Finding the shear strain between [11-20] and [1-100] that gives InSb3S6 (R3m) a set minimum direct gap

At which shear strain between [11-20] and [1-100] does InSb3S6 (R3m) reach a minimum direct gap of 0.330 eV, within 0.005 eV? PBE+D3(BJ) calculations in VASP answer this. Runs are possible only at 0, +2.25, +4.5 and +6.75 %.

At 0 %: 0.426 eV. Since the first run, at an end setting, already gave a value that is too high, only one side is left. Next: +4.5 %, giving 0.384 eV. Right direction, not far enough, so +6.75 % is next: 0.332 eV. The target of 0.330 eV is met within the tolerance, and the search stops here.

Here are the runs in the order they were carried out.

```
strain (%)  minimum direct gap (eV)
0                             0.426
4.5                           0.384
6.75                          0.332
```